At which biaxial strain in the (0001) plane does the volume per atom of Ga3As2P (P3m1) reach 22.44 Å³, within 0.03 Å³? We answer this with PET-MAD-S 1.6 calculations in UPET. The search is limited to 0, +0.5, +1 and +1.5 %. Runs at other settings are not possible.

First run: 0 %, giving 21.93 Å³. The current value is too low, and stretching a crystal usually gives it more volume. We therefore try +1 % and get 22.27 Å³.

A straight line through the last two runs reaches the target near +1.50 %. The closest available setting is +1.5 %, which gives 22.44 Å³. This is within the tolerance, so the search ends.